**Minimum direct gap of InAgSe2 (I-42d) as a function of thickness of a film with (110) faces**

For InAgSe2 (I-42d), we look for the thickness of a film with (110) faces that gives a minimum direct gap of 1.36 eV within 0.05 eV. The minimum direct gap is calculated with PBE, using VASP. Only the following settings can be used in a run: 4.4, 6.6, 8.8 and 10.9 Å.

Starting at 10.9 Å, the calculation gives 0.92 eV. The result of the first run, made at the edge of the range of settings, was below the target. This leaves settings on one side only. Of these, 8.8 Å is run next, with the result 1.03 eV. That was a step in the right direction, though not far enough. At 4.4 Å, further on, the result is 1.94 eV. The results at 4.4 Å and 8.8 Å enclose the target. A run at 6.6 Å, between them, gives 1.34 eV. This is within the tolerance, so the search ends.